We seek the thickness of a film with (11-20) faces at which Pb4SeS3 (R-3m) has a mean nearest-neighbour distance of 2.8237 Å, to within 0.0050 Å, and we use PET-MAD-S 1.6 in UPET to find it. The calculations cover only the settings 4.2, 6.3, 8.4 and 10.5 Å.

A first calculation at 8.4 Å returns 2.7500 Å.

This value is too low, and one run does not tell us which way to go, so we add a second run at 10.5 Å. It gives 2.8264 Å.

Here the result reaches the target of 2.8237 Å within the tolerance, and the search ends.